The question is at which thickness of a film with (010) faces the mean nearest-neighbour distance of SiGe3SnPb2C (Amm2) reaches 2.3811 Å, within 0.0004 Å. Calculations with PET-OMat-S in UPET are used to answer it. The accessible settings are limited to 8.3, 12.4, 16.6 and 20.7 Å.

The first setting tried is 12.4 Å. It gives 2.3822 Å.

The result lies above the target. A single run gives no direction, so the next run is at 16.6 Å. This yields 2.3812 Å.

The target of 2.3811 Å is thus met within the tolerance. The search ends after two runs.